## Tuning the volume per atom of HfTiCN (P4/mmm) by biaxial strain in the (001) plane

The aim is the biaxial strain in the (001) plane at which HfTiCN (P4/mmm) has a volume per atom of 10.91 Å³, within 0.03 Å³. Runs with PBEsol in VASP 6.6.1 are used to find it. The available settings are limited to -2, -1, 0, +1 and +2 %.

The first run, at 0 %, gives 10.75 Å³. So far the value was too low. The next setting, +2 %, lies on the side indicated by the fact that stretching a crystal usually gives it more volume. Its result was 11.10 Å³.

A linear estimate points to roughly +0.9 %, so the next run is at the nearest setting, +1 %. It gives 10.92 Å³. This meets the target of 10.91 Å³ within the tolerance, and the search stops after three runs.